### Candidates for a target elastic constant C12 among crystals that contain barium

Objective: identify which of 16 crystals that contain barium has an elastic constant C12 of 88.1 GPa, within 4.0 GPa. The elastic constant C12 is calculated with PBEsol in the unnamed plane-wave code, one candidate at a time.

Candidate formation energies from earlier calculations are tabulated below.

| candidate | structure | formation energy (eV/atom) |
|---|---|---|
| BaHgS2 | R-3m | −1.15 |
| BaGaBO3F2 | P-62c | −2.85 |
| Ba3SnO5 | I4/mcm | −2.38 |
| BaAl2AuGe | I4mm | −0.60 |
| Ba2HfNbO6 | P4/mmm | −3.17 |
| Ba2ZrPbO6 | P4/mmm | −2.57 |
| BaHf2PbO6 | P4/mmm | −2.98 |
| BaSrTi2O6 | Fm-3m | −3.23 |
| BaNaNb2O6 | P4/mmm | −2.78 |
| Ba2Mn2As2O | P6_3/mmc | −1.01 |
| Ba3HfTi2O9 | P-3m1 | −3.29 |
| BaSr2CaSb2O | I4mm | −1.61 |
| BaCu2S2 | I4/mmm | −1.01 |
| KBaV2O6 | Fm-3m | −2.53 |
| BaAgBi | P6_3/mmc | −0.68 |
| Ba2TiRuO6 | Fm-3m | −2.57 |

Within crystals that contain barium, earlier results link a higher formation energy to a lower elastic constant C12 in most cases. The selection relies on this.

Ba3HfTi2O9 is calculated first. Its elastic constant C12 is 102.1 GPa. Since the value exceeds the target, BaHf2PbO6 is chosen next for its higher formation energy of −2.98 eV/atom. Result: 90.8 GPa. This crystal meets the target of 88.1 GPa within tolerance. The search ends after two runs.